Our goal here: a formation energy of 0.0044 eV/atom for FePdPb4 (I422), within 0.0100 eV/atom, by choosing the right share of Pb replaced by Sn. All runs are done with PBEsol in VASP. Runs can only be done at the following settings: 0, 25, 50, 75 and 100 %.

At 0 %, our first calculation gives 0.0641 eV/atom. The first run used the setting at one end of the range, and its result was already too high. That leaves only the settings on one side, so the next run uses 25 %, which gives 0.0108 eV/atom. The result lies within the tolerance, which completes the search.